## Crystals that contain mercury with a target mean nearest-neighbour distance: a computational search

Among 11 crystals that contain mercury, we seek one with a mean nearest-neighbour distance of 1.6100 Å within 0.0400 Å. The mean nearest-neighbour distance is calculated for one candidate at a time with PW91 in SIESTA. The candidates and their known mean atomic mass are listed as follows.

```
candidate,structure,mean atomic mass (u)
Zn2Cd3Hg2Te7,R3m,125.9
MgHg4Te2Se3,R3m,131.9
MgHgH3F,Amm2,41.2
Li12Ag3Hg,Pm-3m,38.0
Hg6SeS5,P3m1,120.2
HgSnS2,P4/mmm,95.9
CdHg4Te5,I-4m2,155.3
HgPdP4,Pc,71.8
Sr2HgN2,I4/mmm,80.8
ZnHgS2O8,Pm,38.2
ZnHgS2,P3m1,82.5
```

Within crystals that contain mercury, a higher mean atomic mass has mostly been found together with a larger mean nearest-neighbour distance in previous results, and this observation informs which candidate is examined next. The first candidate is Sr2HgN2, with a calculated mean nearest-neighbour distance of 2.2632 Å. The value lies above the target. The next candidate, ZnHgS2O8, has a lower mean atomic mass of 38.2 u and gives 1.6188 Å. This crystal is therefore the one sought, and the search ends after two runs.